Search among crystals that contain potassium for a given effective electron mass

A search is made among 14 crystals that contain potassium for an effective electron mass of 0.596 mₑ, within 0.020 mₑ. One candidate at a time is calculated, with PBEsol in GPAW 26.7.0.

Known band gap of the candidates, from previous calculations:

\begin{tabular}{lrr}
\hline
candidate & structure & band gap (eV) \\
\hline
K4CdP2 & R-3m & 0.88 \\
K3ScF6 & Fm-3m & 6.30 \\
RbKGeF6 & P3m1 & 5.97 \\
K4ZnP2 & C222\_1 & 1.17 \\
KNa2N9 & C2/m & 4.12 \\
CsKInAgCl6 & F-43m & 0.75 \\
KLaMg2O4 & P4/mmm & 1.06 \\
Rb2K2AlGa3H16 & Fmmm & 0.34 \\
RbK3Na4Se4 & P-43m & 1.98 \\
K2MnF4 & I4/mmm & 1.94 \\
K3NaH4S4 & P1 & 3.00 \\
KAgCl2 & P-3m1 & 2.50 \\
KInP2O7 & C2 & 3.99 \\
CsKSe3 & Cm & 0.63 \\
\hline
\end{tabular}

Among crystals that contain potassium, a larger band gap has mostly gone with a larger effective electron mass in earlier results. The choice is guided by this. The first candidate is KLaMg2O4, with an effective electron mass of 0.340 mₑ. Too low. Next comes K3NaH4S4, whose band gap is larger (3.00 eV). Result: 0.477 mₑ. A straight line through the last two points meets the target at a band gap of about 4.69 eV. KNa2N9 is taken as nearest, at 4.12 eV, and gives 1.196 mₑ. To bring the result down, KInP2O7 is calculated next, with a smaller band gap of 3.99 eV. It gives 0.600 mₑ. This crystal meets the target. The search was completed in four runs.